Finding a crystal with a chosen band gap among crystals that contain arsenic

This section searches 14 crystals that contain arsenic for a band gap of 2.309 eV within 0.090 eV. Each candidate is calculated in turn with PBE in GPAW 26.7.0. The crystal structures come from an earlier relaxation with PBEsol.

Each candidate comes with a known mean atomic mass, collected in the table below.

```
candidate	structure	mean atomic mass (u)
Y2AsPO8	I-4m2	34
Al2Ga2As3P	Amm2	56
K4HgAsP	R3m	66
Al3InSbAs3	Ima2	68
GaIn5As5P	Cm	87
SrAg4BiAs	R3m	115
AlInAs2	P3m1	73
Al2InSbAs2	I-4m2	73
Al2Ga2SbAs3	Amm2	67
TlAsI4	Cmmm	131
Al5InAs6	Pmm2	58
SrZn2SbAs	P3m1	83
Ga4As3P	P-43m	67
Tl4AsF	R-3m	152
```

Earlier results for crystals that contain arsenic show that those with a higher mean atomic mass mostly have a smaller band gap. This guides the choice of candidates. We begin with TlAsI4, which gives 0.315 eV. The value falls short of the target, so we move to AlInAs2, whose mean atomic mass of 73 u is lower. It gives 0.518 eV. To bring the result up, we take a crystal with a lower mean atomic mass, namely Al2Ga2As3P at 56 u. Its result is 1.225 eV. The result is too low. A lower mean atomic mass points to Y2AsPO8, with 34 u, and the calculation gives 4.356 eV. After four runs, the search ends without a match. The results so far and the rule that guides the search place the wanted crystal at a mean atomic mass between 34 u and 56 u, yet none of the untried candidates falls in this range. The closest result is that of Al2Ga2As3P, at 1.225 eV.